The aim is to set the strain along [001] under uniaxial stress so that SiGe3 (P-4m2) reaches a band gap of 0.868 eV, to within 0.020 eV. Calculations with HSE06 in VASP 6.6.1 are used for this. Before these calculations, each crystal structure had been relaxed with r2SCAN. Runs are only possible at 0, +1.5, +3 and +4.5 %.

At +4.5 %, the starting point, the value is 0.625 eV. Starting at an extreme setting gave a value that was too low. Only one direction is now open. The next run uses +3 % and returns 0.751 eV. On a straight line through the last two results, the target lies at about +1.6 %. At +1.5 %, the nearest available setting, we get 0.865 eV. This meets the target of 0.868 eV. We stop here.